At which strain along [001] under uniaxial stress does the density of VCu3S4 (P-43m) come to 3.800 g/cm³, within 0.005 g/cm³? Runs with MS-B86bl in VASP 6.6.1 were made to find out. Only the settings 0, +1.2, +2.4 and +3.6 % were available for the runs.

The search began at 0 %, which gave 3.901 g/cm³. So far the value had been too high. It is known that stretching a crystal usually lowers its density. On that basis +2.4 % was chosen next, and it gave 3.837 g/cm³. A linear estimate from the last two runs put the target at about +3.8 %. The run was made at +3.6 %, the nearest available, and gave 3.800 g/cm³. That met the target of 3.800 g/cm³ within the tolerance, so the search stopped.